## Finding the right share of Si replaced by Ge for a chosen lattice parameter c in SiO2 (rutile)

We look for the share of Si replaced by Ge that gives SiO2 (rutile) a lattice parameter c of 2.670 Å, within 0.010 Å. Each run is an LDA calculation in VASP. Runs were possible at a fixed set of settings only. These were 0, 25, 50, 75 and 100 %.

The search begins at 50 %, with a result of 2.776 Å. The result is above the target. We need a second point to learn the direction. At 25 %, we get 2.725 Å. The value moved toward the target but stopped short. The next run, at 0 %, gives 2.673 Å. That meets the target of 2.670 Å, so the search is over.

The following table gathers the runs described above, in the order they were done.

\begin{tabular}{lr}
\hline
share replaced (\%) & c (Å) \\
\hline
50 & 2.776 \\
25 & 2.725 \\
0 & 2.673 \\
\hline
\end{tabular}